Target: a mean nearest-neighbour distance of 1.935 Å for ZnO (zinc blende), within 0.002 Å. Parameter: thickness of a film with (110) faces. Method: r2SCAN in VASP 6.6.1. Runs are limited to 6.4, 8.1, 9.7 and 11.3 Å.

At 8.1 Å, the calculated value is 1.921 Å.

The result falls short of the target. A second run at 11.3 Å, needed to establish the direction, yields 1.934 Å. This meets the target of 1.935 Å within the tolerance, and the search stops here.